We asked at which strain along [100] under uniaxial stress the mean nearest-neighbour distance of MgMnSO (Cm) reaches 2.2771 Å, to within 0.0005 Å, and answered this with CHGNet 0.3.0 calculations in the chgnet package. Only the settings 0, +1.2, +2.4 and +3.6 % are accessible in these calculations.

A first run at +1.2 % gives 2.2725 Å. At this point the value is too low. It is known that stretching a crystal usually moves its atoms apart. Following this, we chose +2.4 %, which gives 2.2773 Å.

The result falls within the tolerance, which completes the search after two runs. An interpolation between the runs places the exact target of 2.2771 Å at about +2.35 %.